Among 9 crystals of three elements, one with a Debye temperature of 658.2 K within 20.0 K is sought. Candidates are calculated one after another using PET-OMat-S in UPET 0.3.1. Each candidate's volume per atom has been determined in earlier calculations. The values are as follows.

```json
[
  {"candidate": "Al3PN2 (I-4m2)", "volume per atom (Å³)": 13.42},
  {"candidate": "Pd5PtGe3 (Amm2)", "volume per atom (Å³)": 15.56},
  {"candidate": "HfFePd6 (P4/mmm)", "volume per atom (Å³)": 15.42},
  {"candidate": "ZrNbAg2 (Amm2)", "volume per atom (Å³)": 18.84},
  {"candidate": "CaZn4Pd (Cmmm)", "volume per atom (Å³)": 17.82},
  {"candidate": "LiNbO3 (R-3)", "volume per atom (Å³)": 11.62},
  {"candidate": "Ba3Cu2As4 (C2/m)", "volume per atom (Å³)": 27.98},
  {"candidate": "Co2SiGe3 (Pn-3m)", "volume per atom (Å³)": 14.55},
  {"candidate": "V2AlC (R3m)", "volume per atom (Å³)": 12.03}
]
```

Earlier calculations on crystals of three elements indicate that volume per atom and Debye temperature mostly move in opposite directions: a larger volume per atom usually accompanies a lower Debye temperature. The candidates are chosen accordingly.

The initial calculation, for V2AlC, yields 725.1 K. A result above the target calls for a crystal with a larger volume per atom. The next candidate, Al3PN2 (13.42 Å³), gives 706.4 K. Following a straight line through the two most recent results leads to a volume per atom near 17.00 Å³. The next candidate is therefore CaZn4Pd, at 17.82 Å³, giving 295.3 K. A straight line through the last two results places the target at a volume per atom of about 13.94 Å³. Of the remaining candidates, Co2SiGe3 comes closest (14.55 Å³) and gives 352.9 K. The search ended without a match. The results so far and the rule that guided the search place the wanted crystal at a volume per atom between 13.42 Å³ and 14.55 Å³, but none of the untried candidates lies in that range. The closest result was that of Al3PN2, at 706.4 K.